### Worked problem: a target defect formation energy among point defects in crystals that contain oxygen

Question: which of the 12 point defects in crystals that contain oxygen reaches a defect formation energy of 16.4 eV, within 0.8 eV? It is answered by calculating one candidate at a time with PET-OMat-S+D3(BJ) in UPET.

From earlier calculations, the candidates have the outward shifts of the neighbours shown in the table.

| candidate | crystal structure | defect | mean outward shift of neighbours (Å) |
|---|---|---|---|
| Bi2SeO5 | Aem2 | Se vacancy, cell of 31 atoms | 0.53 |
| BaTiO3 | P4mm | Ba vacancy, cell of 29 atoms | 0.04 |
| LiTaO3 | R3c | Ta vacancy, cell of 39 atoms | 0.21 |
| Sc2CdO4 | spinel | Sc-on-Cd antisite, cell of 28 atoms | −0.16 |
| Ba2HfTiO6 | Amm2 | Ba vacancy, cell of 29 atoms | 0.05 |
| YGa2InO6 | R3 | Y-on-In antisite, cell of 40 atoms | 0.04 |
| Li2TaNbO6 | R3 | Ta vacancy, cell of 39 atoms | 0.28 |
| LiRuBi2O6 | R3 | Bi vacancy (site 1 of 2), cell of 29 atoms | 0.24 |
| ZrZnO3 | R3c | Zr vacancy, cell of 39 atoms | 0.19 |
| Li2GeTeO6 | R3 | Te vacancy, cell of 39 atoms | 0.18 |
| Rb2Hf2O5 | P4/mmm | Hf vacancy, cell of 35 atoms | 0.26 |
| Li7NbO6 | R3 | Li vacancy (site 3 of 3), cell of 27 atoms | 0.10 |

For point defects in crystals that contain oxygen, earlier results suggest that a larger outward shift of the neighbours mostly comes with a higher defect formation energy. The candidates are picked with this in mind.

The first candidate is the Li vacancy in Li7NbO6, with a defect formation energy of 4.3 eV. Below the target: a larger outward shift of the neighbours is needed, and the Ta vacancy in Li2TaNbO6, at 0.28 Å, gives 16.5 eV. The search therefore ends here, after two runs, with the crystal that reaches 16.4 eV.